**A target minimum direct gap among sheets that contain selenium**

One at a time, 12 sheets that contain selenium are calculated with PBE+D3(BJ) in GPAW until one shows a minimum direct gap of 0.559 eV, within 0.040 eV. For each candidate, earlier calculations give the mean nearest-neighbour distance shown in the table.

```
candidate                         form  mean nearest-neighbour distance (Å)
Ga3InSe2S2                    2 layers                                2.421
MoTeSe      parallel, Se over a hollow                                2.596
GaInSeS        turned 180°, Se over In                                2.508
GeAsSe                        2 layers                                2.412
Y2Te2Se            parallel, Te over Y                                2.960
WTeSe              parallel, Te over W                                2.603
Bi4Te3Se3                     2 layers                                2.960
GaSe              parallel, Se over Se                                2.468
WSe2               parallel, Se over W                                2.535
Mo4Se7S                   single layer                                2.485
ZrHfSeS3                      2 layers                                2.564
HfSe2                         5 layers                                2.671
```

Earlier results for sheets that contain selenium show that those with a larger mean nearest-neighbour distance mostly have a smaller minimum direct gap, which guides the choice among these candidates.

The search starts with GaSe, which gives 1.742 eV. Too high a result calls for a larger mean nearest-neighbour distance, and Bi4Te3Se3, with 2.960 Å, gives 0.554 eV. Since this is within the tolerance of the target value, this crystal is the one that was looked for, found after two runs.